For ZrB2 (P6/mmm), we look for the pressure that brings the elastic constant C11 to 651.59 GPa, to within 3.00 GPa, using PBEsol calculations in Quantum ESPRESSO. For this, the options are 0, 2.5, 5, 7.5 and 10 GPa, with nothing outside that list.

At 0 GPa, the first result is 586.18 GPa. Run one used an extreme setting, and its value was too low. That leaves settings on one side only, and 2.5 GPa comes next, giving 602.60 GPa. By a linear estimate from the last two points, the target sits at about 10.0 GPa. The run at 10 GPa, the closest available, gives 650.17 GPa. Close enough to 651.59 GPa, so no further runs are needed.